Calculations with N12 in VASP 6.6.1 are used to determine the biaxial strain in the (111) plane at which the volume per atom of CaO (rock salt) equals 13.740 Å³, within 0.030 Å³. Calculations are available only at the following settings: -1.6, -0.8, 0, +0.8 and +1.6 %.

Starting at 0 %, the calculation returns 13.447 Å³.
It is known that stretching a crystal usually gives it more volume. As the value was too low, the search moved to +1.6 %, and the result was 13.754 Å³.
This lies within the tolerance of the target value, and the search ends here.